At which pressure does SiO2 (Pa-3) reach a band gap of 7.403 eV, within 0.010 eV? This is answered with PBE0 calculations in the unnamed plane-wave code. Only the settings 0, 1.5, 3 and 6 GPa are available for calculation.

The search starts at 6 GPa, which gives 7.689 eV. A value that is too high at the end of the range leaves only one direction open. This was the case for the first run. The next run used 3 GPa. The calculation gave 7.547 eV. A linear estimate gives about 0.0 GPa. The nearest setting that can be used is 0 GPa. It gives 7.402 eV. The deviation from 7.403 eV is within the tolerance. In total, the search took three runs.